Using PET-OMAD-S in UPET 0.3.1, we calculate the mean nearest-neighbour distance of candidates from a set of 10 crystals of three elements, one at a time, until one lies within 0.020 Å of 2.409 Å.

The following table gives the known mean atomic mass for each candidate.

| candidate | mean atomic mass (u) |
|---|---|
| LiInSe2 (Pna2_1) | 69.9 |
| HfGaAu2 (Heusler) | 160.5 |
| GeSeS (I2_12_12_1) | 61.2 |
| AlBiO3 (R3c) | 56.8 |
| SnPb2C (P-4m2) | 136.3 |
| Ti3Si5C8 (P-4) | 23.8 |
| Li4BrCl3 (Pm-3m) | 26.8 |
| Sc2GaN3 (Cmc2_1) | 33.6 |
| AgIrSi2 (Pmn2_1) | 89.1 |
| HfW3C2 (P6_3/mmc) | 125.7 |

We can use a trend from earlier results here. For crystals of three elements, those with a higher mean atomic mass mostly also have a larger mean nearest-neighbour distance.

1. For GeSeS, the first crystal we try, the result is 2.284 Å.
2. Since the result is too low, the next candidate should have a higher mean atomic mass. We take AgIrSi2 (89.1 u) and get 2.408 Å.

This is the crystal we were looking for, so the search stops here.